Worked solution: a target ionisation energy among films that contain indium

Problem: which of 10 films that contain indium has an ionisation energy of 6.861 eV, within 0.050 eV? I calculate the ionisation energy with PBE in GPAW with local orbitals, one candidate at a time. I took the crystal structures from earlier relaxations with PBEsol.

The table below shows the band gap for every candidate, taken from earlier calculations.

```
candidate,crystal structure,film,band gap (eV)
InCuSe2(110),I-42d,6.1 Å,0.711
In2O3(0001),R-3c,7.2 Å,1.696
ScAl2InN4(010),–,"12 Å, Sc at the surface",1.266
Al2GaInP4(010),Cm,7.9 Å,1.403
In3SbAs2(11-20),P3m1,6.6 Å,0.359
In2SbP(11-20),P3m1,6.6 Å,0.695
ScAlIn2N4(110),–,"9 Å, Al at the surface",0.212
CuInS2(110),I-42d,3.9 Å,1.483
Al2GaInN4(010),–,"12 Å, Ga at the surface",1.363
GaInAsN(11-20),P3m1,7.5 Å,0.636
```

Among films that contain indium, a larger band gap has mostly gone with a higher ionisation energy in earlier results, and this guides my choice. I start with InCuSe2(110), whose ionisation energy comes out as 4.915 eV. The value is too low, so the next candidate is In2O3(0001), with a larger band gap of 1.696 eV. It yields 6.872 eV. This crystal meets the requirement, and the search ends.